## Searching crystals that contain manganese for a target maximum lasting d-shell moment

Which of 15 crystals that contain manganese has a maximum lasting d-shell moment of 3.1 μB, within 0.1 μB? The maximum lasting d-shell moment is calculated with PBEsol+DMFT in w2dynamics, one candidate at a time. The structures used here come from an earlier relaxation with PBEsol. DMFT describes the paramagnet at 600 K.

Previous calculations supply the maximum instantaneous d-shell moment for all candidates. They are collected in the following table.

```
candidate            max. instantaneous moment of a d shell (μB)
Mn4Co2SiGe (P-4m2)                                          3.14
RbMnP (P4/nmm)                                              2.57
MnCo (CsCl type)                                            3.39
Mn4Co3Pt (P4/mmm)                                           3.69
Mn4FeCo3 (P4/mmm)                                           3.36
MnGaNiRh (Pmmm)                                             3.83
Mn3ZnGe2 (P6/mmm)                                           2.52
TiMnCo4Pb2 (P4/nmm)                                         3.77
Mn3Ir (P6_3/mmc)                                            2.07
Mn5CoSn6 (Immm)                                             2.85
MnNi3 (Cu3Au type)                                          3.54
MnFeRhSi (F-43m)                                            3.57
Mn4Al3 (I4/mmm)                                             2.07
Mn4Se3S (P-43m)                                             4.47
MnCrB2 (I-4m2)                                              2.12
```

Earlier results hold a useful trend for crystals that contain manganese. Their maximum lasting d-shell moments mostly rise with their maximum instantaneous d-shell moments, so a larger maximum instantaneous d-shell moment points to a larger maximum lasting d-shell moment, and this guides the choice.

1. The calculation for MnGaNiRh, the first candidate, gives 3.7 μB.
2. Above the target: the next choice is MnCo, with a smaller maximum instantaneous d-shell moment of 3.39 μB, giving 3.1 μB.

That meets the tolerance. The search ends here after two runs.